This search varies the thickness of a film with (110) faces for MgO (rock salt) until its electron affinity comes within 0.010 eV of 2.774 eV. Each run uses PBE in Quantum ESPRESSO. Runs are possible only at 6, 9, 12 and 15 Å.

Starting at 15 Å, the calculation returns 2.538 eV. The first run sits at an end of the available range, and its value is too low. This leaves settings on one side only. The next run uses 9 Å and gives 2.643 eV. The result moves closer but still misses the target. A run further on, at 6 Å, gives 2.775 eV. This meets the target of 2.774 eV within the tolerance, and the search stops.